Question: which of 8 crystals that contain silver has a maximum atomic spin moment of 2.1 μB, within 0.1 μB? The maximum atomic spin moment is calculated for one candidate at a time with SCAN in VASP. Before these calculations, each structure was relaxed with PBEsol.

Density of states near the Fermi level of each candidate, from earlier calculations:

| candidate | structure | DOS within 0.2 eV of the Fermi level (states/eV per atom) |
|---|---|---|
| Co2CuAg | P2/m | 0.5 |
| CoAg3 | Pmm2 | 0.3 |
| CoAg | P4mm | 0.6 |
| Ni3Ag4 | I4/mmm | 0.6 |
| K2AgRuF6 | Fm-3m | 0.8 |
| Cd2FeAgO4 | P2/m | 0.1 |
| MnAgPtGe | F-43m | 0.3 |
| CoAg | WC type | 0.5 |

Among crystals that contain silver, those with a higher density of states near the Fermi level have mostly had a smaller maximum atomic spin moment in earlier results. The choice follows this trend.

1. First run on CoAg (WC type): 1.9 μB.
2. Since the value is below the target, CoAg3 follows, with its lower density of states near the Fermi level of 0.3 states/eV per atom. It gives 2.1 μB.

This crystal is the one sought. Search complete.